Goal: a density of 6.150 g/cm³ (within 0.007 g/cm³) for InGaZnO4 (R3m), reached by changing the biaxial strain in the (0001) plane. Calculations were done with vdW-DF-cx in SIESTA 5.4.2. The possible settings were 0, +0.8, +1.6 and +2.4 %, and runs were restricted to these.

A first run was made at 0 % and gave 6.203 g/cm³. Because stretching a crystal usually lowers its density and the last result was too high, the next setting followed directly: +1.6 %. Its run gave 6.104 g/cm³.

From a linear estimate through the last two runs, the target lay at about +0.86 %. We ran the nearest available setting, +0.8 %, and got 6.153 g/cm³. This was close enough to 6.150 g/cm³, which ended the search after three runs.